**Screening of crystals of space group Pm-3m for elastic constant C12**

The task is to identify which of 13 crystals of space group Pm-3m has an elastic constant C12 of 17 GPa, within 4 GPa. The elastic constant C12 is calculated for one candidate at a time with PBE in VASP 6.6.1.

Earlier calculations provide the mean nearest-neighbour distance for each candidate. These values are given in the following table.

```
candidate  mean nearest-neighbour distance (Å)
NbMo3N4                                  2.179
Mg4N                                     2.389
Y4PS3                                    2.781
Ba4TeSe3                                 3.386
ZnNi3C                                   2.043
Zr3InN4                                  2.322
PdCu3N                                   2.106
AlNi3C                                   2.043
Ca3SiS                                   2.836
La4Se3S                                  3.025
Ta4C3N                                   2.232
Ca3GeN                                   2.611
Sc3AlN                                   2.393
```

For crystals of space group Pm-3m, earlier results indicate that the elastic constant C12 is mostly lower where the mean nearest-neighbour distance is larger. This trend is used to select the next candidate. Starting with NbMo3N4, the calculation yields an elastic constant C12 of 193 GPa. To lower the result, the next crystal has a larger mean nearest-neighbour distance: La4Se3S, at 3.025 Å. Its calculation gives 19 GPa. This crystal meets the target of 17 GPa within the tolerance and is the one sought.